# A search among crystals of space group Im-3m for a target Debye temperature

Calculations with PET-OMat-S in UPET 0.3.1 are used to find, among 13 crystals of space group Im-3m, a crystal with a Debye temperature of 683.9 K, within 10.0 K. The candidates are treated one at a time.

Values of the mean atomic mass, available beforehand for every candidate, are collected in the table below.

| candidate | mean atomic mass (u) |
|---|---|
| LiMg4B3N6 | 16 |
| TiAl3Ni4 | 45 |
| GaNi4Ge3 | 65 |
| Li4Pt | 45 |
| AlNi4Ge3 | 60 |
| Sc4Al3Ru | 45 |
| InNi4Ge3 | 71 |
| Al4RhRu3 | 64 |
| Ga4FeIr3 | 114 |
| Al3Ni4Sn | 54 |
| NiAu4 | 169 |
| Ti4Ni7Ge6 | 61 |
| Al7Pd3 | 51 |

Earlier results for crystals of space group Im-3m show that those with a higher mean atomic mass mostly have a lower Debye temperature. This tendency guides the choice of candidates here. The search begins with Ga4FeIr3, for which the calculation gives 341.5 K. The result is below the target, which points to a crystal with a lower mean atomic mass. For TiAl3Ni4, with a mean atomic mass of 45 u, the value obtained is 459.5 K. This value is too low, so a crystal with a lower mean atomic mass is considered next: LiMg4B3N6, whose mean atomic mass is 16 u. It gives 684.5 K. This crystal is therefore the one that was sought, and the search ends after three runs.